Search over biaxial strain in the (001) plane for a set band gap in TiBrN (Pmmn)

For TiBrN (Pmmn), the biaxial strain in the (001) plane is varied until the band gap comes within 0.007 eV of 0.617 eV. All runs use PBE+D3(BJ) in VASP. Calculations can be run at -1.5, -0.75, 0, +0.75 and +1.5 % and at no other settings.

At 0 %, the first result is 0.583 eV.

The result is too low. With only one point, the direction is unknown. A second run at +1.5 % gives 0.522 eV.

The last two points, joined by a straight line, meet the target at about −0.84 %. The closest setting on offer is −0.75 %. There the value is 0.619 eV.

That is within the allowed distance from 0.617 eV. The search is complete.